This memo tracks a search on Mg2SeS (P-4m2). The biaxial strain in the (001) plane is varied until the band gap is 4.091 eV within 0.003 eV. All runs use G0W0@LDA in ABINIT. Before these calculations, the structures were relaxed with PBEsol. The run grid is fixed at -2, -1, 0, +1 and +2 %. Points between these settings cannot be run.

Start at 0 %. Result: 4.062 eV.
Below target. We try -2 % to learn which way to move. It gives 3.977 eV.
By a straight line through the last two results, the target lies at about +0.7 %. Closest setting: +1 %. It gives 4.089 eV.
The target was 4.091 eV. This result is within the tolerance, so the search stops.